### Which of the crystals that contain carbon reaches the wanted mean nearest-neighbour distance

Which of 10 crystals that contain carbon has a mean nearest-neighbour distance of 1.95 Å, within 0.01 Å? The candidates were calculated one at a time with PBEsol in Quantum ESPRESSO to answer this. For every candidate, the table below gives the mean atomic mass, which was known beforehand.

```
candidate  structure  mean atomic mass (u)
GePb4C          P3m1                152.24
HfWCN         P4/mmm                 97.09
KTeCN           Pbcm                 48.18
NbV3C2N2        Pmm2                 37.22
Hf2VCN2         P3m1                 74.66
InBC           P-6m2                 45.88
Zr4CN3          Cmmm                 52.37
Nb3B2C          Amm2                 52.06
MgPbSeC          R3m                 80.62
Li6TeC         P-6m2                 22.66
```

Among crystals that contain carbon, a higher mean atomic mass has mostly gone along with a larger mean nearest-neighbour distance in earlier results, which served as a guide in this search.

1. For KTeCN, the first candidate, the calculated mean nearest-neighbour distance is 1.83 Å.
2. Being too low, the result leads to Hf2VCN2, a candidate with a higher mean atomic mass of 74.66 u. Its calculation gives 2.17 Å.
3. A straight line through the last two results puts the target at a mean atomic mass of about 57.53 u. Of the candidates left, Zr4CN3 comes nearest, at 52.37 u, and it gives 2.28 Å.
4. Contrary to the rule of thumb, Zr4CN3 takes the value further from the target, which shows that the mean atomic mass does not decide everything, and the search continues. Since the result lies above the target, the next candidate has a lower mean atomic mass. It is Nb3B2C, at 52.06 u, and it gives 1.95 Å.

This crystal meets the target within the tolerance and ends the search.